Tuning the thickness of a hydrogen-capped film with (110) faces to reach a chosen electron affinity for SiGe (zinc blende)

For SiGe (zinc blende), the question was which thickness of a hydrogen-capped film with (110) faces would bring the electron affinity to 2.83 eV, within 0.03 eV. Runs with PBE in Quantum ESPRESSO were made to settle it. The calculations started from structures that had been relaxed with PBEsol. Runs could be carried out only at 3.9, 5.9, 7.8 and 9.8 Å, so the search was restricted to these settings.

Starting at 9.8 Å, we found 3.44 eV.

With the first run at the end of the available range and its result too high, every remaining candidate lay on one side. We took 5.9 Å next and obtained 3.18 eV.

The result had moved towards the target without reaching it, so 3.9 Å was tried next, with 2.83 eV as the result.

This was within the tolerance of the target, and the search ended after three runs.